At which share of Si replaced by Sn does the band gap of Si3GeO8 (P3) reach 2.55 eV, within 0.09 eV? We answer this with calculations using PBE in GPAW. Runs are available at 0, 33.3, 66.7 and 100 % and at no other settings.

The first run, at 0 %, gives 4.59 eV. The value from the first run, made at the end of the range, is too high. The remaining settings all lie on one side, so 33.3 % comes next. It yields 2.79 eV. Since the last step helped but fell short, the next run is at 100 %, further along. It gives 2.08 eV. From a linear estimate through the last two runs we get about 56 %, so we run at the nearest available setting, 66.7 %. It gives 2.56 eV. That is within the tolerance, and no further runs are needed.